The goal is to find which of 11 crystals of four elements has a shear modulus of 63.39 GPa, within 2.00 GPa. The shear modulus is calculated with SevenNet-0+D3(BJ) in SevenNet, one candidate at a time.

We begin with known values. The following table gives the mean nearest-neighbour distance of each candidate from earlier calculations.

| candidate | structure | mean nearest-neighbour distance (Å) |
|---|---|---|
| Zn2Cd2SeS3 | R3m | 2.4251 |
| La2AlGaO6 | R-3 | 2.0216 |
| Cd2HgSeS2 | Imm2 | 2.5693 |
| InSbTe2S | R3m | 2.8584 |
| Hf4SN4O | Cm | 2.0388 |
| K3NaSe2O8 | P-3m1 | 1.9364 |
| Lu2AsPO8 | I-4m2 | 1.7325 |
| MgZnCo4O8 | F-43m | 1.9286 |
| Sr2ZrTiO6 | Amm2 | 2.0754 |
| KLaZr2O6 | P4/mmm | 2.2390 |
| RbK2Nb3O9 | P3m1 | 2.0948 |

Among crystals of four elements, a larger mean nearest-neighbour distance mostly goes with a lower shear modulus. This is known from earlier results. It helps us choose the next candidate.

The first candidate is MgZnCo4O8. Its shear modulus comes out as 54.09 GPa. Since the value is too low, the search moves to a smaller mean nearest-neighbour distance. The next candidate is Lu2AsPO8, with 1.7325 Å. It gives 63.09 GPa. This crystal meets the target. No further candidates need to be checked.